# Finding the share of Zn replaced by Cd that gives Zn3WN4 (Pmn2_1) a chosen band gap

The aim is to set the share of Zn replaced by Cd so that Zn3WN4 (Pmn2_1) reaches a band gap of 2.998 eV, to within 0.080 eV. Calculations with r2SCAN in GPAW 26.7.0 are used for this. We can only run the calculations at 0, 16.7, 66.7, 83.3 and 100 %.

To begin, we take 100 %. This yields 1.459 eV.

The first setting was the outermost one available. Its value was too low. So the remaining choices all lie on one side. We try 83.3 % next and obtain 1.583 eV.

The value moved towards the target but did not reach it. So we carry on to 66.7 %. It gives 1.760 eV.

That step went the right way but not far enough. We go further, to 0 %. This gives 2.991 eV.

That is close enough to 2.998 eV. The search stops after four runs.